Which of 12 crystals of three elements has a volume per atom of 20.0 Å³, within 0.7 Å³? We calculate the volume per atom with PET-OMAD-S in UPET, one candidate at a time.

The following table gives the known mean atomic mass for each candidate.

```
candidate                  mean atomic mass (u)
SrCaGa8 (Cmmm)                               69
In4As3N (Amm2)                               87
In2SbAs (Pmm2)                              107
CdPtH6 (R-3)                                 39
InAgAu (half-Heusler)                       140
Ga3Sb2As (P3m1)                              88
TlPbI3 (cubic perovskite)                   158
Zn3CdS4 (P-43m)                              55
Si2GeC (Cm)                                  35
GePb3Se4 (P4/mmm)                           126
La2ScIn9 (P-3m1)                            113
Hf3Ge3N8 (R3)                                62
```

To choose the next candidate, we use a trend seen in earlier results for crystals of three elements: those with a higher mean atomic mass mostly have a larger volume per atom.

The first candidate is Si2GeC, and its volume per atom comes out as 15.0 Å³. That is too low, so the next candidate should have a higher mean atomic mass: Hf3Ge3N8, with 62 u. It gives 13.2 Å³. Hf3Ge3N8 does not follow the rule of thumb and moves us away from the target. The mean atomic mass is only a rough guide, so we carry on. We need a higher result, which points to a higher mean atomic mass. Ga3Sb2As, with 88 u, gives 26.6 Å³. From a linear estimate based on the last two runs, the target should lie at a mean atomic mass near 75 u. The closest candidate left is SrCaGa8, with 69 u. Its result is 20.1 Å³. This lies within the tolerance of the target, so we have found our crystal.